This section searches 12 crystals of space group Pm for a density of 5.492 g/cm³, with a tolerance of 0.200 g/cm³. We compute the density of one candidate after another with PBE in SIESTA.

Before any calculation, we have the mean atomic mass of every candidate, as follows.

| candidate | mean atomic mass (u) |
|---|---|
| Ti5NiPd2Si8 | 46 |
| CaZn2CdO4 | 43 |
| ZrHfV2Si4 | 60 |
| Pd3PtGe4 | 101 |
| Mg3HgSeS3 | 56 |
| Ga3InN4 | 48 |
| Mg3CdO4 | 31 |
| Hf3Si2GeN8 | 55 |
| RbNaH2O2 | 24 |
| Mn3PtIrMo3 | 105 |
| LuYSc2O6 | 45 |
| Ni3PdGe4 | 72 |

Earlier calculations on crystals of space group Pm reveal a trend: the crystals with a higher mean atomic mass mostly show a higher density as well. The search follows this trend.

We take RbNaH2O2 first and obtain a density of 2.313 g/cm³. Since the result falls short of the target, the next candidate has a higher mean atomic mass. We take Hf3Si2GeN8 (55 u) and find 6.499 g/cm³. From a linear estimate through the last two points, the target requires a mean atomic mass near 48 u. The nearest remaining candidate is Ga3InN4, at 48 u, which gives 6.105 g/cm³. We are above the target and move to CaZn2CdO4, whose mean atomic mass of 43 u is lower. This gives 5.058 g/cm³. Drawing a straight line through the two latest results, we expect the target at a mean atomic mass of roughly 45 u. LuYSc2O6, with 45 u, lies nearest among the rest. It yields 5.495 g/cm³. The result meets the target of 5.492 g/cm³, so this crystal is the one sought.